### GaBN2 (P3m1): adjusting biaxial strain in the (0001) plane to reach a set birefringence

Task: find the biaxial strain in the (0001) plane at which the birefringence of GaBN2 (P3m1) reaches 0.057, within 0.005. Calculations with PBEsol in VASP answer this. At -2, -1, 0, +1 and +2 % a run is possible, and at no other setting.

Starting at 0 % yields 0.085. Above target. A second run at +2 % is needed to see the direction, and it gives 0.034. The last two results, joined by a straight line, point to about +1.1 %. At +1 %, the closest setting, the value is 0.059. This lies within the tolerance. Done in three runs.